Of 9 crystals of space group Amm2, one with an effective hole mass of 0.58 mₑ, within 0.05 mₑ, is sought. Each candidate is calculated in turn with LDA in SIESTA. Before these calculations, the structures had been relaxed with PBE. Earlier calculations give the following values of band gap for the candidates.

```
candidate     band gap (eV)
KSn2BiO6                0.6
Li2TaNbO6               3.2
ZrTiPb2O6               2.2
Sc2Al2GaInN6            0.7
KYZr2O6                 3.5
KScTi2O6                2.4
KScHf2O6                3.3
LiYZr2O6                3.3
KScSn2O6                0.6
```

Earlier results for crystals of space group Amm2 show that those with a larger band gap mostly have a larger effective hole mass. This guides the choice among the candidates. Starting with LiYZr2O6, the effective hole mass comes out as 1.71 mₑ. The result exceeds the target. Next: Sc2Al2GaInN6, whose band gap is smaller (0.7 eV). Result: 0.61 mₑ. The result matches the target 0.58 mₑ, so this is the crystal looked for. The search stops after two runs.